Finding the share of As replaced by P at which AlGaIn4As6 (Cm) reaches a target estimated Vickers hardness

To find the share of As replaced by P that brings the estimated Vickers hardness of AlGaIn4As6 (Cm) to 5.0 GPa (tolerance 0.1 GPa), we ran a series of PET-OMAD-S calculations in UPET. Within this study, runs can be made at 0, 16.7, 66.7, 83.3 and 100 % and at no other setting.

A first calculation at 0 % results in 4.2 GPa.

66.7 % was tried next, because the first run, made at the end of the range of settings, gave a value that was too low and left candidates on one side only. It gave 4.8 GPa.

At 83.3 %, the setting closest to the linear estimate of 89 %, the result is 5.0 GPa.

No further settings were tried, as this value falls within the tolerance. The search thus required three runs.